At which biaxial strain in the (100) plane does the volume per atom of ScNbPb2O6 (Amm2) come to 14.787 Å³, within a tolerance of 0.040 Å³? Calculations with PBE, carried out in VASP, are used to answer this. Runs were possible at -2, -1, 0, +1 and +2 % only, and the discussion below is confined to these settings.

Beginning at -1 %, the first run returns 14.195 Å³. At 0 %, the calculation gives 14.384 Å³. This setting was selected because the preceding value was too low and because stretching a crystal usually gives it more volume. From the last two runs, a linear estimate gives about +2.1 %. Of the available settings, +2 % lies closest, and it yields 14.768 Å³. This is sufficiently close to the target value of 14.787 Å³, and the search ends here.

The entries below correspond to the runs just described and are given in the order of execution.

| strain (%) | volume per atom (Å³) |
|---|---|
| -1 | 14.195 |
| 0 | 14.384 |
| 2 | 14.768 |